I looked for the biaxial strain in the (11-20) plane at which VGa3O7 (R3m) has a volume per atom of 12.05 Å³, allowing 0.02 Å³ either way, and used PBEsol in VASP 6.6.1 for every run. Runs can be done at -1, 0, +1 and +2 % and at no other setting.

At 0 %, the first run gave 11.95 Å³. At this point the result was too low. It is known that stretching a crystal usually gives it more volume, and that told me which side to search on. The next setting was +2 %, with a result of 12.17 Å³. A linear estimate from the last two runs points to about +0.9 %. I used +1 %, the closest available setting, and it gave 12.06 Å³. Since this lies within the tolerance, no further runs were needed. The search took three runs in total.